The task is to tune the pressure for LiAl (Fd-3m) until its mean nearest-neighbour distance is 2.5582 Å, give or take 0.0100 Å. Each run is a PBEsol calculation in the unnamed plane-wave code. Only 0, 5, 10, 15 and 20 GPa can be used as settings.

First run: 0 GPa. Result: 2.7365 Å. The current result is too high. We know that pressure usually brings the atoms closer together. So we move to 5 GPa. The result there is 2.6599 Å. From the last two runs, a linear estimate gives about 11.6 GPa. The closest setting we can use is 10 GPa. This gives 2.6030 Å. The last two runs define a straight line. It meets the target at roughly 13.9 GPa. At 15 GPa, the nearest setting, we get 2.5574 Å. The result lies within the tolerance, so the search is over.